The search covers 11 crystals of space group R-3c and looks for a band gap of 1.51 eV within 0.10 eV. Each candidate is calculated in turn with PW91 in GPAW 26.7.0. Structure relaxation was done separately, with PBE.

Candidates and their known mean atomic mass:

```
candidate  mean atomic mass (u)
In2O3                     55.53
AlInSe3                   75.74
Ga2O3                     37.49
GaBO3                     25.71
CdCO3                     34.48
Ti2O3                     28.75
ScInSe3                   79.34
LaFeO3                    48.55
LaCrO3                    47.78
NaNO3                     17.00
LiNbO3                    29.57
```

Among crystals of space group R-3c, earlier results show that a higher mean atomic mass mostly goes with a smaller band gap. This guides the choice of candidates.

LiNbO3 comes first and gives 2.27 eV.

This is too high, so the next candidate has a higher mean atomic mass: Ga2O3, with 37.49 u. It gives 2.38 eV.

Against the rule of thumb, Ga2O3 moved the result away from the target. Mean atomic mass alone does not decide, and the search goes on. Next, with a higher mean atomic mass: LaFeO3 (48.55 u), giving 0.67 eV.

From a straight line through the last two runs, the target lies near a mean atomic mass of 43.12 u. LaCrO3 (47.78 u) is nearest among the rest and gives 1.49 eV.

The search stops here, since this crystal matches 1.51 eV.